**The band gap of crystals of space group I-42m: picking a crystal that meets a target**

The task: among 12 crystals of space group I-42m, find one with a band gap of 1.3 eV, give or take 0.1 eV. Each candidate is calculated separately with SCAN, using VASP 6.6.1.

To guide the choice, we use the mean atomic mass, which is known for all candidates:

| candidate | mean atomic mass (u) |
|---|---|
| Al4Sb3As | 68.5 |
| Al2CuAgTe4 | 92.0 |
| SrTiAl2O6 | 28.5 |
| ZnBePb2As4 | 98.6 |
| In2HgTe4 | 134.4 |
| AlGaIn10N12 | 58.9 |
| SiGe2C5 | 29.2 |
| SrZrAl2O6 | 32.9 |
| BaNa2SiTe4 | 90.2 |
| BaNa2SiSe4 | 65.9 |
| BaNa2SiS4 | 42.5 |
| LiZr4CuSb6 | 97.2 |

Earlier results for crystals of space group I-42m show that those with a higher mean atomic mass mostly have a smaller band gap. We use this to guide the choice.

1. First up is SiGe2C5, with a result of 1.5 eV.
2. Too high a result points to a higher mean atomic mass, and SrZrAl2O6, at 32.9 u, is calculated next, yielding 3.2 eV.
3. The result for SrZrAl2O6 moved away from the target, against the rule of thumb. So the mean atomic mass is not all that counts here. Since the result exceeds the target, the next candidate has a higher mean atomic mass. This is BaNa2SiTe4 (90.2 u), which gives 1.4 eV.

That meets the target: BaNa2SiTe4 gives 1.4 eV, close enough to 1.3 eV. The search took three runs.